This search covers 13 crystals that contain aluminium. The aim is a formation energy of -1.6213 eV/atom, with a tolerance of 0.1000 eV/atom, and the formation energy is computed with PBE in VASP for one candidate at a time.

Below are the values of volume per atom for all candidates, as obtained in earlier calculations.

```
candidate	volume per atom (Å³)
Al2In2As3P (Pmm2)	25.6
AlGa3InSb5 (R3m)	31.4
ScAlGaInSe6 (Cm)	24.3
TiAlBi2O6 (P4/mmm)	11.8
HfAlCo (Amm2)	15.2
AlNiAgPt (P4mm)	14.5
AlGaF6 (R-3)	12.0
Ta4Al7Co (Imm2)	15.8
AlGaIn2As4 (Cm)	26.6
BaZrAl4SiGe3 (Pm)	21.8
EuAl4 (I4/mmm)	21.1
YAlO3 (Pnma)	10.4
ScAlIn2N4 (Pm)	14.2
```

Within crystals that contain aluminium, earlier results link a larger volume per atom to a higher formation energy in most cases. This relation shapes the choice of candidates.

Our first calculation was for ScAlIn2N4. Its formation energy is -0.6490 eV/atom.

Too high. We therefore moved to a smaller volume per atom and took YAlO3, with 10.4 Å³. It yields -3.3383 eV/atom.

A linear estimate from the two most recent results gives a volume per atom of about 12.8 Å³. The nearest remaining crystal is AlGaF6, with 12.0 Å³, and it gives -3.0551 eV/atom.

The search has ended without a match. Taken together, the results so far and the rule that guided the search place the wanted crystal at volume per atom between 12.0 Å³ and 14.2 Å³, but none of the untried candidates falls in that range. The nearest result came from ScAlIn2N4, at -0.6490 eV/atom.